To find the biaxial strain in the (001) plane that gives Al8Cu3Rh (C2) an in-plane stress of 2.801 GPa (within 0.300 GPa), I ran VASP 6.6.1 with LDA at several settings. Keep in mind that the settings are limited to -2.4, -1.2, +1.2 and +2.4 %.

I started at -2.4 %. That gave -3.427 GPa. The value is too low. From physics, more stretching needs more tensile stress. So the next run uses +1.2 %. The result is 1.407 GPa.

From the last two runs, a linear estimate gives roughly +2.2 %. So I ran +2.4 %, the nearest setting. That gave 2.708 GPa. This lies within the tolerance of the target. The search took three runs.

All runs are in the table below, first to last.

| strain (%) | in-plane stress (GPa) |
|---|---|
| -2.4 | -3.427 |
| 1.2 | 1.407 |
| 2.4 | 2.708 |